This search goes through 9 point defects in crystals that contain beryllium to find a maximum gap near the Fermi level of 2.180 eV within 0.070 eV. The calculations use PBEsol in GPAW, one candidate at a time.

For each candidate, the change in volume per atom has been calculated before. These values are summarised in the table that follows.

| candidate | crystal structure | defect | change in volume (%) |
|---|---|---|---|
| BeTe | wurtzite | 5.56% Bi | 0.2 |
| BeS2 | Cccm | 25% Lu, +4.5% biaxial strain in the (001) plane | 8.4 |
| BeF2 | P3_121 | 16.7% Li | 12.8 |
| BeSe | zinc blende | Te-doped, cell of 54 atoms | 1.1 |
| BeGeP2 | I-42d | Li-doped, cell of 32 atoms | 1.5 |
| LiBeAs | P4/nmm | Ge-doped, cell of 24 atoms | -0.1 |
| Zn2BeS3 | P3m1 | 5.56% In | 1.7 |
| Be3Te2S | Cc | B-doped, cell of 36 atoms | -1.3 |
| Be2SiGeAs4 | I-4 | S-doped, cell of 32 atoms | -0.6 |

For point defects in crystals that contain beryllium, earlier results link the change in volume per atom to the maximum gap near the Fermi level. Those with a larger change in volume per atom mostly have a larger maximum gap near the Fermi level. The search makes use of this trend.

1. Candidate 1 is B-doped Be3Te2S. Its maximum gap near the Fermi level is 1.769 eV.
2. The result is below the target. A larger change in volume per atom is chosen next: S-doped Be2SiGeAs4, with -0.6 %, which gives 0.345 eV.
3. The rule of thumb fails for S-doped Be2SiGeAs4, whose result moved away from the target. The change in volume per atom does not account for everything. Since the value is too low, Zn2BeS3 with 5.56% In is taken next for its larger change in volume per atom of 1.7 %. The result is 2.190 eV.

This crystal is the one that was sought. Its value matches the target of 2.180 eV within the tolerance.